### Control of the phonon-limited electron mobility at 300 K in the strained plane of GaB2PN2 (I-4m2) by the biaxial strain in the (001) plane

The phonon-limited electron mobility at 300 K in the strained plane of GaB2PN2 (I-4m2) should reach 153.3 cm²/(V s), within 20.0 cm²/(V s). The biaxial strain in the (001) plane needed for this is found from PBEsol calculations in Quantum ESPRESSO. The mobility also draws on other calculations: HSE06 bands from VASP, and GGA electron–phonon couplings from Quantum ESPRESSO. Calculations are available only at the following settings: 0, +1.2, +2.4 and +3.6 %.

The run at +2.4 % comes first and gives 207.1 cm²/(V s).

The value is too high. With only one run the direction is unknown, so a second run follows at +3.6 %, giving 107.8 cm²/(V s). The search ends without a setting that meets the target. The settings +2.4 % and +3.6 % are adjacent, and their results enclose 153.3 cm²/(V s), yet both lie outside the tolerance. Of the two, +3.6 % comes closest with 107.8 cm²/(V s). Interpolating linearly gives about +3.1 %.